In this search, the setting that changes is the strain along [110] under uniaxial stress, and the goal is a static permittivity of 57.18 for ZrO2 (P4_2/nmc), within 2.00. All runs use PBEsol in VASP 6.6.1. Only the following settings can be computed: 0, +1, +2 and +3 %.

The first run, at 0 %, gives 49.98.

The first run already used a setting at one end of the available range, and its result came out too low. That leaves only settings on one side to try, so the next run uses +2 %. It gives 65.42.

Following a straight line through the latest two runs leads to roughly +0.9 %. At +1 %, the closest setting, the value is 55.89.

That result lies within the tolerance, and the search ends here, after three runs.